Suppose we need a crystal with an effective hole mass of 0.43 mₑ, within 0.01 mₑ, and we have 11 crystals of space group P3m1 that contain selenium to choose from. The effective hole mass is calculated with TASK in GPAW, one candidate at a time. The geometry of each crystal was taken from a previous relaxation, which used PBEsol as its method.

For each candidate we also know the band gap from previous calculations. These values are collected in the following table.

```
candidate    band gap (eV)
ZnHgSe2                1.0
Cd6SeS5                2.2
Cd2Hg2SeS3             0.9
Cd4TeSe2S              1.4
Zn2Cd2TeSe3            1.9
Be2Cd2TeSe3            2.5
Zn2TeSe                1.9
Zn2Cd2SeS3             2.7
MgCdSeS                3.3
MgZn2Se3               3.2
Mg2Cd2TeSe3            2.5
```

A helpful pattern comes from earlier results for crystals of space group P3m1 that contain selenium: when the band gap is larger, the effective hole mass is mostly larger too. We use this to decide where to look. The first candidate is Zn2Cd2TeSe3, and the calculation gives an effective hole mass of 0.35 mₑ. That falls short of the target, so we move to a larger band gap and calculate Be2Cd2TeSe3 (2.5 eV). The result is 0.43 mₑ. Since this result falls within the tolerance, we have found the crystal that matches 0.43 mₑ, after two runs.